**Search of films with (11-20) faces for a target ionisation energy**

The search covers 12 films with (11-20) faces. Target: an ionisation energy of 5.09 eV, tolerance 0.10 eV. Each candidate is calculated separately with MS2 in GPAW. The crystal structures were relaxed beforehand with a different method, PBEsol. Candidate band gaps from earlier calculations are tabulated below.

| candidate | crystal structure | film | band gap (eV) |
|---|---|---|---|
| Cd2AsI(11-20) | R3m | 4.5 Å | 2.37 |
| Si4GeC(11-20) | P3m1 | 3.6 Å | 0.72 |
| In3SbAs2(11-20) | P3m1 | 6.6 Å | 0.33 |
| TlBiTe2(11-20) | R-3m | 9.0 Å | 0.63 |
| CdZnS2(11-20) | P3m1 | 7.9 Å | 2.53 |
| LiBr(11-20) | – | 8 Å, Br at the surface | 5.82 |
| SiGe3(11-20) | P3m1 | 5.9 Å, H-capped | 2.36 |
| AlGaInAs3(11-20) | P3m1 | 8.2 Å | 1.26 |
| SiC(11-20) | wurtzite | 9.2 Å, H-capped | 3.19 |
| Li2BrCl(11-20) | P3m1 | 16.0 Å | 5.98 |
| Cd2TeSe(11-20) | R3m | 11.1 Å | 1.45 |
| Ga3SbAsP(11-20) | P3m1 | 8.1 Å | 0.97 |

For films with (11-20) faces, earlier results show that those with a larger band gap mostly have a higher ionisation energy. The next candidate is chosen on this basis.

First run: CdZnS2(11-20), giving 6.30 eV.

Since the value exceeds the target, In3SbAs2(11-20) is chosen next for its smaller band gap of 0.33 eV. Result: 4.92 eV.

A straight line through the last two results places the target at a band gap of about 0.60 eV. Of the remaining candidates, TlBiTe2(11-20) is nearest, at 0.63 eV, and gives 4.52 eV.

Contrary to expectation, the result for TlBiTe2(11-20) moved away from the target. This shows that the band gap does not account for everything. The search continues from here. To raise the value, a crystal with a larger band gap is taken: Cd2TeSe(11-20), at 1.45 eV. Its result is 5.53 eV.

From a straight line through the two latest results, the target corresponds to a band gap of about 1.09 eV. The next candidate is Ga3SbAsP(11-20), at 0.97 eV, with a result of 5.05 eV.

This crystal meets the target of 5.09 eV within tolerance. The search ends after five runs.